What biaxial strain in the (110) plane gives NaBr (rock salt) a mean nearest-neighbour distance of 2.960 Å, within 0.002 Å? PET-MAD-S 1.6 calculations in UPET 0.3.1 provide the answer. The choice is limited to -1.5, -1, -0.5 and 0 %, since runs are possible only there.

At 0 %, the first run gives 2.975 Å. −0.5 % comes next and gives 2.960 Å. It was chosen because the value so far is too high and stretching a crystal usually moves its atoms apart. This meets the target of 2.960 Å within the tolerance after two runs.